Identifying a crystal with a set electron affinity among sheets that contain selenium

One at a time, 9 sheets that contain selenium are calculated with LAK in VASP until one gives an electron affinity of 4.951 eV within 0.060 eV. All structures had previously been relaxed at the PBE+D3(BJ) level.

From earlier calculations, the band gap of every candidate is already known and is given in the following table.

```
candidate          form  band gap (eV)
MoSe2          4 layers            1.1
SnSeS          3 layers            1.4
Mo2Se3S        2 layers            1.4
ZrSeS          4 layers            0.9
SnSe2          4 layers            1.1
HfSe2          4 layers            0.9
ZrSn3Se8   single layer            0.7
GeSeS          2 layers            0.4
Sb4Se5S        2 layers            1.3
```

For sheets that contain selenium, earlier results show that a larger band gap mostly goes with a smaller electron affinity. This trend guides the choice of the next candidate. The calculation for Sb4Se5S comes first and returns 3.953 eV. Since the value is too low, HfSe2 is tried next, having a smaller band gap of 0.9 eV. It yields 4.947 eV. Since this agrees with the target of 4.951 eV, the search ends with this crystal.